Which of 10 crystals that contain indium has an elastic constant C11 of 309.15 GPa, within 9.00 GPa? Candidates are calculated one after another with LDA in Quantum ESPRESSO 7.5.

Each candidate's formation energy, taken from earlier calculations, is shown in the following table.

```
candidate          formation energy (eV/atom)
ScInO3 (R3c)                           -2.890
In3AsP2 (I-4m2)                        -0.206
InN (zinc blende)                      -0.196
GaInO3 (R3c)                           -2.033
ScInN2 (P-4m2)                         -1.054
ScInCu2O4 (P-3m1)                      -2.011
TaInNi2 (Heusler)                      -0.222
ScIn3Te4 (I-42m)                       -0.454
Al3GaIn2N6 (P3m1)                      -0.762
GaInO3 (P6_3/mmc)                      -2.068
```

Within crystals that contain indium, earlier results link a higher formation energy to a lower elastic constant C11 in most cases, which guides the choice of candidates.

ScInCu2O4 comes first. Its elastic constant C11 is 213.16 GPa. With the result too low, ScInO3 is chosen for its lower formation energy of -2.890 eV/atom. It returns 307.70 GPa. Here the crystal that was looked for is found, and no further candidates are needed.